Among 10 crystals of space group R3m, I looked for one with a maximum zone-centre phonon frequency without LO shift of 180.96 cm⁻¹, within 20.00 cm⁻¹. I calculated the maximum zone-centre phonon frequency without LO shift with SevenNet-l3i5 in SevenNet, one candidate at a time.

The table below lists the volume per atom of each candidate, taken from earlier calculations.

```
candidate   volume per atom (Å³)
AlBN2                        8.4
In2PN                       20.5
SiGe4Sn5                    29.2
Y2ScAl2N5                   14.4
Ag4Sb4Se7S                  23.9
AlInCu3O6                   11.7
HfTaSiC                     14.8
Zr2Hf3C4N                   12.7
Ga5SbAs3P                   24.2
MnGaInO4                    12.6
```

For crystals of space group R3m, the earlier data suggest a pattern: the volume per atom and the maximum zone-centre phonon frequency without LO shift mostly move in opposite directions. So when I needed a lower maximum zone-centre phonon frequency without LO shift, I looked at candidates with a larger volume per atom. The first candidate was AlInCu3O6. Its maximum zone-centre phonon frequency without LO shift came out as 566.96 cm⁻¹. The value lies above the target, so I went on to Ag4Sb4Se7S, whose volume per atom is larger (23.9 Å³). It gave 180.55 cm⁻¹. Ag4Sb4Se7S gives 180.55 cm⁻¹, close enough to 180.96 cm⁻¹. In total I needed two runs.